## A target substitution energy among germanium-doped crystals

We search 10 germanium-doped crystals for a substitution energy of 0.567 eV, within 0.100 eV, calculating one candidate after another with PBEsol as implemented in VASP.

Each candidate's change in volume per atom has been calculated before, and the values are gathered here.

\begin{tabular}{lrrr}
\hline
candidate & crystal structure & defect & change in volume (\%) \\
\hline
TaNbAl6 & C2/m & Ge-doped, cell of 24 atoms & -0.2 \\
Ru4AsP & P4mm & Ge-doped, cell of 24 atoms & -0.1 \\
Al3Cu & P-3m1 & Ge-doped, cell of 36 atoms & 0.3 \\
Al2InAs3 & C222 & Ge-doped, cell of 24 atoms & 0.3 \\
Na2Mg2SbAs & Pmma & Ge-doped, cell of 24 atoms & -1.9 \\
P3N5 & Imm2 & Ge-doped, cell of 32 atoms & 1.6 \\
GaIn5As5P & P3m1 & Ge-doped, cell of 36 atoms & 0.0 \\
AlGa2N3 & Cmc2\_1 & Ge-doped, cell of 24 atoms & 2.1 \\
K2Sn2O3 & I2\_13 & Ge-doped, cell of 28 atoms & -1.2 \\
AlGaPN & P3m1 & Ge-doped, cell of 36 atoms & 0.9 \\
\hline
\end{tabular}

For germanium-doped crystals, a larger change in volume per atom has mostly gone along with a higher substitution energy in earlier results. That trend guides which candidate to try. First up is Ge-doped P3N5, which gives 3.430 eV. Too high, so a smaller change in volume per atom is called for. The next choice is Ge-doped K2Sn2O3, at -1.2 %, and it yields -0.077 eV. That is too low, so we turn to a crystal with a larger change in volume per atom: Ge-doped TaNbAl6, whose change in volume per atom is -0.2 %. It gives 0.575 eV. This crystal fits the target of 0.567 eV, which ends the search.